I want to find the pressure at which Ga2S3 (Cc) has a maximum zone-centre phonon frequency without LO shift of 411.05 cm⁻¹, within 1.00 cm⁻¹. For this, I run r2SCAN calculations in the unnamed code. I can run the calculations only at the following settings: 0, 2, 4 and 8 GPa.

I begin with a run at 0 GPa and obtain 405.02 cm⁻¹. I began at the extreme setting of the range. That result fell short of the target, which leaves only the settings on one side. With 2 GPa I get 411.40 cm⁻¹.

This is close enough to 411.05 cm⁻¹, so no further run is needed. An interpolation between the runs puts exactly 411.05 cm⁻¹ at roughly 1.89 GPa.